Among 15 crystals that contain hafnium, we want one whose effective hole mass is 0.63 mₑ, within 0.09 mₑ. The effective hole mass is calculated for each candidate in turn, with PBE in CP2K. For each candidate, the minimum direct gap from earlier calculations is listed below.

| candidate | structure | minimum direct gap (eV) |
|---|---|---|
| Hf3SnO8 | C2/m | 2.511 |
| Sr3Hf2O7 | I4/mmm | 3.990 |
| ZrHf3O8 | P1 | 4.346 |
| HfS2O6 | Pa-3 | 3.893 |
| Hf2GeO6 | P-3m1 | 2.273 |
| Zr2HfSnO8 | Amm2 | 2.788 |
| Hf3Si3N8 | R-3m | 1.890 |
| Hf2TiPb3O9 | P4/mmm | 1.645 |
| Hf3SnS8 | I-42m | 1.319 |
| Hf2SiSnO8 | I-4m2 | 3.405 |
| HfSi2GeO8 | Imm2 | 2.343 |
| HfSi2GeO8 | R3m | 3.780 |
| ZrHfSnO6 | P3m1 | 3.025 |
| HfSiSn2O8 | C2/m | 1.987 |
| HfGeO4 | Pmn2_1 | 1.738 |

Within crystals that contain hafnium, the effective hole mass is mostly larger when the minimum direct gap is larger, based on earlier results. We lean on that here. We start with ZrHfSnO6. Its effective hole mass is 0.95 mₑ. That is too high, so we move to a crystal with a smaller minimum direct gap: Hf3SnO8, at 2.511 eV. It gives 1.89 mₑ. Against the rule of thumb, Hf3SnO8 ends up further from the target. Minimum direct gap is only part of the picture, so the search goes on. Since the value is too high, we try Hf3SnS8, which has a smaller minimum direct gap of 1.319 eV. Result: 0.60 mₑ. So this is the one, and the search ends here.